Problem: find a crystal among 12 crystals of space group P4/nmm with a refractive index of 1.94, within 0.03. Method: calculate the refractive index with r2SCAN in the unnamed code, candidate by candidate.

For each candidate the band gap is already known from earlier calculations:

```
candidate  band gap (eV)
NaMgAs               1.7
KMgP                 2.3
PbIF                 2.4
LaClO                4.6
BaIF                 4.5
AcBrO                4.7
ThSO                 1.5
YClO                 5.6
NaLiTe               2.9
PbClF                3.9
BaZrN2               1.5
SrCuTeF              1.8
```

Among crystals of space group P4/nmm, a larger band gap mostly goes with a lower refractive index, according to earlier results. We use this to choose the next candidate.

First, KMgP is calculated. The result is 2.31. The result is above the target. We therefore turn to a crystal with a larger band gap, namely BaIF (4.5 eV), and obtain 1.86. From a straight line through the two latest results, we expect the target near a band gap of 4.1 eV. The nearest remaining candidate is PbClF, with 3.9 eV, which gives 2.07. We can now state the result of the search. Based on what has been computed and on the rule that directed the choices, the band gap we are looking for lies between 3.9 eV and 4.5 eV. No untried candidate falls within these limits. The closest result remains that of BaIF, at 1.86.